Biaxial strain in the (0001) plane as a route to a target strain normal to the plane in Al2Ga3InSb6 (P31m)

This search looks for the biaxial strain in the (0001) plane at which the strain normal to the plane of Al2Ga3InSb6 (P31m) equals 0.6 %, to within 0.1 %. All runs are done with PBEsol in VASP. The available settings are -2.4, -1.2, +1.2 and +2.4 %, and no others can be run.

The first setting is -2.4 %, and it gives 1.1 %. The current result is too high, and a crystal that is stretched in a plane usually gets thinner across it. The search therefore continues with +1.2 %, which gives -0.5 %. By a linear estimate from the last two runs, the target lies at about -1.3 %. The next run uses the nearest setting, -1.2 %, and gives 0.5 %. This result is close enough to the target, so no further run is needed.